The question is which of 15 point defects in crystals that contain aluminium has a substitution energy of −1.85 eV, within 0.30 eV. The substitution energy is calculated with r2SCAN in VASP, one candidate at a time. Here are the changes in volume per atom of the candidates, taken from calculations done before:

| candidate | crystal structure | defect | change in volume (%) |
|---|---|---|---|
| Al3BAs2P2 | P3m1 | Si-doped, cell of 32 atoms | 2.48 |
| ScAlO3 | R32 | Ge-doped, cell of 40 atoms | 1.64 |
| Al2In3As5 | Cm | Te-doped, cell of 30 atoms | 2.73 |
| AlCuO2 | R-3m | Li-doped, cell of 28 atoms | −0.02 |
| ZrAl3 | I4/mmm | Ga-doped, cell of 32 atoms | −0.01 |
| AlPtMo6 | Pm-3 | Au-doped, cell of 32 atoms | 0.32 |
| Ba5Al5Pb | P-6m2 | Sr-doped, cell of 33 atoms | −1.05 |
| Al5Ag | C2/m | Pd-doped, cell of 36 atoms | −0.87 |
| Al3As2P | Cm | Mg-doped, cell of 36 atoms | 0.92 |
| ScAl2GaO6 | R3 | Zn-doped, cell of 40 atoms | 1.57 |
| AlN | wurtzite | Ga-doped, cell of 48 atoms | 0.42 |
| Al2GaIn3N6 | Cm | C-doped, cell of 24 atoms | 0.84 |
| AlBN2 | Pm | C-doped, cell of 32 atoms | 1.96 |
| ScAl2InO6 | P-3m1 | Cl-doped, cell of 40 atoms | 4.19 |
| AlIn3O6 | R3 | Hg-doped, cell of 40 atoms | 0.75 |

Looking at earlier results for point defects in crystals that contain aluminium, the ones with a larger change in volume per atom mostly show a higher substitution energy, so the change in volume per atom serves as a guide in the choice. I started with Ga-doped ZrAl3, which gives −0.05 eV. The result is above the target, so I moved to a crystal with a smaller change in volume per atom, namely Pd-doped Al5Ag (−0.87 %). That gives −1.75 eV. So this crystal is the one, found after two runs.